## Which of the crystals that contain tantalum has the wanted shear modulus

Calculations with PET-OMat-S+D3(BJ), run in UPET, are used here to find which of 14 crystals that contain tantalum has a shear modulus of 24.20 GPa, within a tolerance of 3.00 GPa, testing one candidate at a time. Earlier calculations already provide the formation energy of each candidate, as listed below.

\begin{tabular}{lr}
\hline
candidate & formation energy (eV/atom) \\
\hline
TaFeSb (half-Heusler) & -0.329 \\
TaPBr8 (P2/m) & -0.834 \\
ScTaCl8 (P2) & -1.900 \\
Ta2Br5Cl3 (Cm) & -1.323 \\
TaCu3TeSe3 (R3m) & -0.357 \\
TaNb2Sb3 (Cm) & -0.118 \\
TaIrS4 (Pmn2\_1) & -0.894 \\
TaBiBr8 (P2/m) & -1.035 \\
TaNbBi2 (C2) & 0.458 \\
TaNb2Bi3 (Cm) & 0.411 \\
TaNb2N3 (Cm) & -1.236 \\
TaInC2 (P6\_3mc) & 0.512 \\
YTaBr7Cl (P1) & -1.603 \\
TaCu3Te3Se (R3m) & -0.231 \\
\hline
\end{tabular}

For crystals that contain tantalum, earlier results suggest a useful rule: where the formation energy is higher, the shear modulus is mostly higher too. This helps decide which candidate to try.

Starting with Ta2Br5Cl3, we find a shear modulus of 8.54 GPa. To bring the value up toward the target, we take TaBiBr8, with a higher formation energy of -1.035 eV/atom. Its result is 6.73 GPa. Contrary to what the formation energy suggested, TaBiBr8 takes the result further from the target. The rule of thumb has its limits, and we carry on. Since the value falls short, the search moves to TaPBr8, whose formation energy of -0.834 eV/atom is higher. It gives 10.10 GPa. Joining the last two results with a straight line points to a formation energy near 0.007 eV/atom. The closest remaining candidate is TaNb2Sb3, at -0.118 eV/atom, which yields 63.64 GPa. To bring the value down toward the target, we take TaCu3TeSe3, with a lower formation energy of -0.357 eV/atom. Its result is 23.68 GPa. The target of 24.20 GPa has now been reached closely enough, and this crystal ends the search after five runs.